Our aim is to find the pressure at which LiZnPS4 (I-4) has a minimum direct gap of 2.91 eV, within 0.01 eV. To this end we carry out a series of PBEsol calculations in VASP. The only settings at which we can run the calculation are 0, 1.5, 3 and 4.5 GPa.

We begin at 0 GPa, where the calculation yields 3.03 eV.

The first run was made at one end of the range of settings, and its value came out too high. Only settings on one side of it are left to try, so we turn next to 1.5 GPa, which gives 2.97 eV.

If we draw a straight line through the last two results, it meets the target at roughly 3.0 GPa. We therefore run at 3 GPa, the closest setting available, and obtain 2.91 eV.

This meets the target of 2.91 eV within the tolerance, which brings the search to an end.